Finding the biaxial strain in the (001) plane at which In5AsP4 (I-4m2) reaches a given mean nearest-neighbour distance

We searched for the biaxial strain in the (001) plane that brings the mean nearest-neighbour distance of In5AsP4 (I-4m2) to 2.5791 Å within 0.0010 Å, using GFN1-xTB in tblite 0.8.0. We can run at -1.5, -0.75, 0, +0.75 and +1.5 % and at no other setting.

Starting at 0 %, we obtain 2.5882 Å. -1.5 % is run next, because the value is too high and stretching a crystal usually moves its atoms apart. It gives 2.5789 Å. That matches 2.5791 Å within tolerance, so the search stops here, after two runs. Between the runs, an interpolation puts exactly 2.5791 Å near -1.468 %.